## Finding a crystal with a given transverse speed of sound among crystals that contain nitrogen

The goal is a transverse speed of sound of 6.11 km/s, within 0.10 km/s, among 10 crystals that contain nitrogen. Each candidate is calculated in turn, using AM05 in VASP. Known values of the volume per atom, taken from earlier calculations, are given for all candidates in the table.

| candidate | structure | volume per atom (Å³) |
|---|---|---|
| ScN | rock salt | 11.2 |
| AlN | zinc blende | 10.5 |
| TiN | rock salt | 9.3 |
| AlN | rock salt | 8.3 |
| Ti4C3N | Pm-3m | 9.7 |
| GaN | wurtzite | 11.3 |
| GaN | P6_3/mmc | 11.2 |
| HfN | rock salt | 11.3 |
| ZrN | rock salt | 11.8 |
| HfPN3 | Amm2 | 14.2 |

For crystals that contain nitrogen, earlier results mostly pair a larger volume per atom with a lower transverse speed of sound. Candidates are picked with this in mind. The first candidate is Ti4C3N, with a transverse speed of sound of 6.34 km/s. The value lies above the target. Next is AlN (zinc blende), whose volume per atom of 10.5 Å³ is larger, and it gives 6.07 km/s. With this result, the crystal that was looked for is found after two runs.